Selecting from crystals that contain scandium by band gap

Out of 16 crystals that contain scandium, one with a band gap of 0.608 eV is sought, within 0.100 eV. Each candidate is calculated in turn with PBE in VASP.

For each candidate, the mean nearest-neighbour distance is already known from previous calculations. The table lists these values.

\begin{tabular}{lrr}
\hline
candidate & structure & mean nearest-neighbour distance (Å) \\
\hline
ScSb & P6\_3/mmc & 2.90 \\
Y3Sc2GaN6 & P4mm & 2.22 \\
Sc2Al5BN8 & P3m1 & 1.87 \\
ScB3O6 & C2 & 1.45 \\
ScTa2GaO8 & Imm2 & 1.99 \\
Sc2InBN4 & P2/m & 1.77 \\
ScInNi2 & Heusler & 2.72 \\
Sc2AlGaN4 & Cm & 2.12 \\
Sc2TiAlO6 & R32 & 1.87 \\
ScSb & rock salt & 2.95 \\
ScIn3N4 & Pm & 2.15 \\
La3ScAl2O9 & P4/mmm & 2.08 \\
KScTi2O6 & P4/mmm & 2.07 \\
YScAlN3 & Pm & 2.15 \\
Sc2GaInO6 & P-3m1 & 2.09 \\
ScTi4TaGa8 & C2/m & 2.65 \\
\hline
\end{tabular}

Among crystals that contain scandium, a larger mean nearest-neighbour distance mostly goes with a smaller band gap, according to earlier results. The search uses this as a guide.

1. The search starts with ScInNi2, which gives 0.000 eV.
2. Since the value is too low, Y3Sc2GaN6 is chosen next for its smaller mean nearest-neighbour distance, 2.22 Å. It gives 0.254 eV.
3. A linear estimate through the last two points gives a mean nearest-neighbour distance of about 1.52 Å. The nearest candidate still untried is ScB3O6, at 1.45 Å, and it gives 4.194 eV.
4. Too high. The search moves to a larger mean nearest-neighbour distance and takes ScIn3N4 (2.15 Å). Its result is 0.659 eV.

This crystal meets the target, which ends the search after four runs.